For Ca2FeMoO6 (P2_1/c), the biaxial strain in the (010) plane giving a volume per atom of 11.21 Å³ within 0.04 Å³ is sought through PET-MAD-S 1.6 calculations in UPET. We considered exclusively the values -3, -1.5, 0, +1.5 and +3 %.

The first run, at 0 %, gives 10.84 Å³. The value so far is too low. Since stretching a crystal usually gives it more volume, the next run uses +1.5 % and gives 11.03 Å³. The linear estimate from the last two runs is about +2.9 %. At +3 %, nearest to it, the result is 11.21 Å³. Since this matches the target of 11.21 Å³ within the tolerance, no further runs are needed.